This search finds the strain along [110] under uniaxial stress for which the volume per atom of ScPO4 (I4_1/amd) equals 10.434 Å³ within 0.004 Å³. Calculations: PBEsol, SIESTA 5.4.2. The search is limited to -1.5, -0.75, 0, +0.75 and +1.5 %. Runs at other settings are not possible.

At 0 %, the first run gives 10.410 Å³. The value so far is too low. Since stretching a crystal usually gives it more volume, the next setting is +1.5 %. It gives 10.452 Å³. From the last two runs, a straight line hits the target at roughly +0.86 %. At +0.75 %, the closest setting, the result is 10.432 Å³. The result meets the tolerance. We stop here.